The target is a minimum direct gap of 1.38 eV for ZnSiN2 (P3m1), with a tolerance of 0.01 eV. The biaxial strain in the (0001) plane is varied between runs, each calculated with LAK in VASP. At settings other than -0.75, 0, +0.75 and +1.5 %, no runs could be done.

At +0.75 %, the first calculation yields 1.31 eV. Being too low, the result calls for a change of setting whose direction is not yet known. The run at +1.5 % gives 1.23 eV. Drawing a straight line through the two most recent results gives an estimate of about +0.09 %. At the nearest available setting, 0 %, the value is 1.38 eV. Since this value satisfies the tolerance, the search terminates after three runs.